V3Si (Pm-3n): share of V replaced by Cr required for a target lattice parameter a

Runs with PBEsol in VASP are used to locate the share of V replaced by Cr at which the lattice parameter a of V3Si (Pm-3n) equals 4.66 Å, within 0.01 Å. Settings that can be run are limited to 0, 16.7, 50, 83.3 and 100 %.

Run 1, at 100 %, gives 4.46 Å. The starting setting was the end of the available range, and its value was too low. The search can move in one direction only. Next: 50 %, giving 4.55 Å. Right direction, too short a step. Run at 16.7 %: 4.62 Å. Same direction, further: run at 0 %, giving 4.65 Å. That meets the target 4.66 Å within tolerance. Search stopped after four runs.

All runs described above are listed below in the order they were made.

| share replaced (%) | a (Å) |
|---|---|
| 100 | 4.46 |
| 50 | 4.55 |
| 16.7 | 4.62 |
| 0 | 4.65 |